# Dependence of the density of LuScSi2O7 (C2) on biaxial strain in the (100) plane

For LuScSi2O7 (C2), the biaxial strain in the (100) plane is sought that gives a density of 4.775 g/cm³ to within 0.010 g/cm³. Each setting is evaluated with MACE-MPA-0 in MACE. Because the runs were restricted to 0, +1.2, +2.4 and +3.6 %, intermediate settings are not considered here.

The search begins at +3.6 %, where the result is 4.583 g/cm³.

Given that stretching a crystal usually lowers its density, and that the present value is too low, the setting +2.4 % follows. Its result is 4.646 g/cm³.

Drawing a straight line through the two most recent results puts the target near -0.1 %. The closest setting that can be used, 0 %, yields 4.778 g/cm³.

With this value inside the tolerance, no further runs are needed.

All calculations made in the course of the search appear in the following table, in chronological order.

```
strain (%)	density (g/cm³)
3.6	4.583
2.4	4.646
0	4.778
```